Which of the 9 crystals that contain magnesium has a longitudinal speed of sound of 3.32 km/s, to within 0.20 km/s? The longitudinal speed of sound is calculated for one candidate at a time with MACE-MPA-0 in MACE. The candidates, with their known values of mean atomic mass, are as follows.

| candidate | mean atomic mass (u) |
|---|---|
| Mg2ZnHgTe4 (I-42m) | 103.12 |
| Mg3Se2S (Cmc2_1) | 43.82 |
| CaMgMn3O8 (Cm) | 27.48 |
| Mg2ZnCdAgAu (P-6m2) | 88.54 |
| MgAl4CdS8 (F-43m) | 35.79 |
| Mg2SiSnN4 (Aem2) | 31.43 |
| MgCdO2 (P3m1) | 42.18 |
| Mg5HgO6 (Cmmm) | 34.84 |
| MgVO3 (Cmcm) | 24.65 |

The search draws on a trend seen in earlier results for crystals that contain magnesium, where a higher mean atomic mass mostly comes with a lower longitudinal speed of sound.

1. The search starts with CaMgMn3O8. Its longitudinal speed of sound comes out at 6.82 km/s.
2. Since the value is too high, Mg2ZnCdAgAu is tried next because of its higher mean atomic mass of 88.54 u. Its result is 3.40 km/s.

This is the crystal the search was looking for, so it ends here.